## Locating a target formation energy among crystals of space group Fd-3m

The question here is which of 13 crystals of space group Fd-3m has a formation energy of −0.423 eV/atom, within 0.080 eV/atom. The formation energy is calculated with MACE-MPA-0 in MACE 0.3.16, one candidate at a time. The following table gives the mean nearest-neighbour distance of the candidates, as found in earlier calculations.

| candidate | mean nearest-neighbour distance (Å) |
|---|---|
| KOs2S6 | 2.449 |
| Cd2As2O7 | 1.963 |
| Ni3S4 | 2.220 |
| GeO2 | 1.733 |
| CsAlO2 | 2.186 |
| RbOs2Se6 | 2.614 |
| Cd2Bi2O7 | 2.181 |
| NaIn | 3.226 |
| FeCoSi4 | 2.331 |
| LiAl | 2.746 |
| LiGaO2 | 2.053 |
| Ge2Bi2O7 | 2.029 |
| Hg2Ir2O7 | 2.048 |

In earlier results for crystals of space group Fd-3m, the mean nearest-neighbour distance and the formation energy mostly rise together, those with a larger mean nearest-neighbour distance having a higher formation energy. We follow this trend in choosing.

The first candidate is NaIn, and its formation energy comes out as −0.145 eV/atom.

Being above the target, this points to a smaller mean nearest-neighbour distance, so we try LiAl at 2.746 Å. It yields −0.177 eV/atom.

This is too high, so we turn to a crystal with a smaller mean nearest-neighbour distance: RbOs2Se6, with 2.614 Å. It gives −0.115 eV/atom.

Against expectation, RbOs2Se6 moved away from the target, a reminder that the mean nearest-neighbour distance is only a rough guide. Since the result is too high, we move to KOs2S6, whose mean nearest-neighbour distance of 2.449 Å is smaller. Its result is −0.156 eV/atom.

The result is too high. Following the rule of thumb, we pick Ni3S4, which has a smaller mean nearest-neighbour distance of 2.220 Å, and obtain −0.383 eV/atom.

This is the crystal we wanted, and the search ended after five runs.